Task: find the biaxial strain in the (010) plane at which the maximum atomic spin moment of Fe3NiB4 (Pm) reaches 1.05 μB, within 0.01 μB. Calculations use optB88-vdW in VASP. The input structures had already been relaxed using PBE. We can run at 0, +0.8, +1.6 and +2.4 % and at no other setting.

We begin at +0.8 % and get 1.01 μB. The value is below target. To find the direction, we run at 0 %. Result: 0.97 μB. By a straight line through the last two results, the target lies at about +1.60 %. Closest setting: +1.6 %. It gives 1.05 μB. This is within the tolerance. The search ends after three runs.